**Searching crystals of space group I4/mmm for a given mean nearest-neighbour distance**

Among 11 crystals of space group I4/mmm, I look for one with a mean nearest-neighbour distance of 1.7052 Å, allowing 0.0400 Å either way. Each candidate is calculated separately with MACE-MPA-0 in MACE.

The following list shows the mean atomic mass of all candidates, which is available before the search begins.

```
candidate      mean atomic mass (u)
V7Co                           51.9
NiCu2Ru                        71.7
BaMnSb2                       108.9
Sr4HfTiNb2O12                  47.7
Al2Ir                          82.1
LaNi2As2                       81.2
Mn4CdP4S                       48.8
Pd2BC2                         49.5
Li2Ta2PbO7                     57.9
Ga2BC2                         34.9
BaRu2As2                       97.9
```

Among crystals of space group I4/mmm, a higher mean atomic mass mostly goes with a larger mean nearest-neighbour distance, as earlier results show. This tells me which candidate to try.

I start with Al2Ir, whose mean nearest-neighbour distance comes out as 2.6172 Å.

Too high, so the next candidate should have a lower mean atomic mass. I pick Sr4HfTiNb2O12, with 47.7 u, which gives 2.1793 Å.

The result lies above the target. Next I take Ga2BC2, with a lower mean atomic mass of 34.9 u, and obtain 1.7181 Å.

With this crystal I have found the one with 1.7052 Å, after three runs in all.